Out of 12 films with (10-10) faces, one with an electron affinity of 4.0 eV is wanted, within 0.1 eV. The electron affinity of each candidate is calculated separately, with LDA in Quantum ESPRESSO. Before these calculations, the structures were relaxed with PBE. From earlier calculations, the band gap is already known for each candidate. The values are as follows.

```
candidate           crystal structure                     film  band gap (eV)
CdPbTe2(10-10)                   R-3m                    7.8 Å           0.71
Zn3Te2Se(10-10)                     –  11 Å, Se at the surface           1.22
ZnTe(10-10)                         –  11 Å, Te at the surface           1.41
ZnO(10-10)                          –  11 Å, Zn at the surface           0.88
SiC(10-10)                   wurtzite         21.4 Å, H-capped           2.34
MgCd2O3(10-10)                  P-3m1                    5.6 Å           0.66
CdTe(10-10)                  wurtzite                   16.2 Å           0.88
LiCl(10-10)                  wurtzite                    6.8 Å           5.61
AlAs(10-10)                  wurtzite                    7.0 Å           1.56
Sc2GaN3(10-10)                  P-3m1                    8.2 Å           0.76
MgZn3CdHgO6(10-10)                  –  10 Å, Hg at the surface           1.18
Zn3CdO4(10-10)                      –  11 Å, Cd at the surface           0.33
```

The selection is guided by a trend seen in earlier results for films with (10-10) faces: a larger band gap mostly comes with a smaller electron affinity.

1. First, MgZn3CdHgO6(10-10) is calculated, giving 5.3 eV.
2. The result is above the target. We therefore move to a crystal with a larger band gap, namely AlAs(10-10) (1.56 eV), which gives 4.0 eV.

This is the crystal the search was looking for.